To find the pressure at which AgW (CsCl type) has a Fermi velocity of 4.07 ×10⁵ m/s within 0.01 ×10⁵ m/s, runs at several settings are calculated with r2SCAN in VASP. Calculations are available only at 0, 2, 4 and 8 GPa.

Starting at 0 GPa, the result is 3.92 ×10⁵ m/s. At the first setting, which lies at the edge of the range, the value was too low. The search continues on the only side left, with 2 GPa, and the result is 3.96 ×10⁵ m/s. A straight line through the last two runs reaches the target at about 7.5 GPa. The nearest available setting is 8 GPa, which gives 4.07 ×10⁵ m/s. The result is within the tolerance, and with that the search is complete after three runs.